**Locating a target band gap within crystals that contain indium**

PBEsol calculations in Quantum ESPRESSO 7.5 are used to identify, among 13 crystals that contain indium, a crystal whose band gap equals 2.6 eV within 0.1 eV. One candidate is calculated at a time. For each candidate, the mean nearest-neighbour distance obtained in earlier calculations is summarised in the table below.

```
candidate,mean nearest-neighbour distance (Å)
In2SnO5 (Pnma),2.02
InPO4 (Cmcm),1.63
Cs2AlInH6 (Fm-3m),2.12
ScInAg2O4 (P-3m1),2.08
Al2InSbP2 (P3m1),2.47
InB2As2P (P3m1),2.10
Al4InN5 (R-3m),2.07
In7As3P3N (Imm2),2.50
ScIn2N3 (Immm),2.27
Ba6In2NF (Fm-3m),2.93
InB3P4 (P-43m),2.09
NbInSi2O8 (I-4m2),1.71
Ti2InN (P6_3/mmc),2.30
```

The choice of candidates is guided by earlier results for crystals that contain indium, in which those with a larger mean nearest-neighbour distance mostly show a smaller band gap.

A value of 0.2 eV is obtained for Cs2AlInH6, the first candidate.

Since this result is too low, a crystal with a smaller mean nearest-neighbour distance is selected next: InPO4, with 1.63 Å, which gives 2.6 eV.

This result is within the tolerance, so this crystal was identified as the one sought.